Biaxial strain in the (0001) plane required for a chosen volume per atom in Al2SbAs (R3m)

Using CP2K at the PBE+D3 level, we searched for the biaxial strain in the (0001) plane giving Al2SbAs (R3m) a volume per atom of 25.872 Å³, within 0.060 Å³. We can carry out calculations at -1.5, -0.75, 0, +0.75 and +1.5 %, and at no other settings.

A first calculation at 0 % yields 26.449 Å³. At this stage the value is too high. Given that stretching a crystal usually gives it more volume, the next setting is −1.5 %, at 25.854 Å³. That meets the tolerance, and the search finishes after two runs. An interpolation puts exactly 25.872 Å³ at about −1.455 %.